**Exercise: setting the in-plane stress of Cs (bcc) by changing the biaxial strain in the (111) plane**

Using PBEsol in VASP, we search for the biaxial strain in the (111) plane at which the in-plane stress of Cs (bcc) equals -0.09 GPa within 0.01 GPa. You can only run the calculation at the following settings: -3, -1.5, +1.5 and +3 %.

The calculation at +3 % comes out at 0.09 GPa. The current value is too high. We know that more stretching needs more tensile stress. That points to +1.5 % as the next setting, and it gives 0.05 GPa. Drawing a straight line through the last two results, we expect the target at about -3.8 %. We run at the closest available setting, -3 %, and get -0.11 GPa. We know the target lies between the results at -3 % and +1.5 %. So we calculate at -1.5 %, between these two, and obtain -0.05 GPa. The search ends without a match. The target of -0.09 GPa lies between the results for -3 % and -1.5 %, which are neighbours among the available settings, and both miss the tolerance. Of the two, -3 % comes closest with -0.11 GPa. Drawing a straight line between them puts the target at about -2.5 %.